Screening crystals that contain carbon for a target bulk modulus

I ask which of 11 crystals that contain carbon has a bulk modulus of 115.2 GPa, within 6.0 GPa, and calculate the bulk modulus for one candidate at a time with GFN1-xTB in tblite. The following table collects the mean nearest-neighbour distances of the candidates, taken from earlier calculations.

```
candidate   structure  mean nearest-neighbour distance (Å)
Ge5C3           P-43m                                 2.13
HfTi3C3N          R3m                                 2.12
Si3SnC4          Pmm2                                 1.93
ZrSi5C6          P31m                                 1.95
Si10GeSn4C         Pm                                 2.33
LiZnC12        P6/mmm                                 1.64
Si3Ge3SnC         R3m                                 2.21
Si3Ge3SnC        P3m1                                 2.27
TaSi4C5          P3m1                                 1.94
Si3PbC4          P3m1                                 1.95
Ti4CN3           C2/m                                 2.09
```

Among crystals that contain carbon, a larger mean nearest-neighbour distance has mostly gone with a lower bulk modulus in earlier results. I let this guide which candidate to try.

Si3Ge3SnC (P3m1) comes first and gives 84.6 GPa.

The value falls short of the target. Next comes Si3Ge3SnC (R3m), with a smaller mean nearest-neighbour distance of 2.21 Å, and it gives 90.8 GPa.

Too low. I therefore pick HfTi3C3N, whose mean nearest-neighbour distance is smaller at 2.12 Å, and obtain 230.8 GPa.

A linear estimate from the last two results places the target near a mean nearest-neighbour distance of 2.19 Å. The closest remaining candidate is Ge5C3 (2.13 Å). It gives 120.6 GPa.

This crystal meets the target of 115.2 GPa, so the search ends here.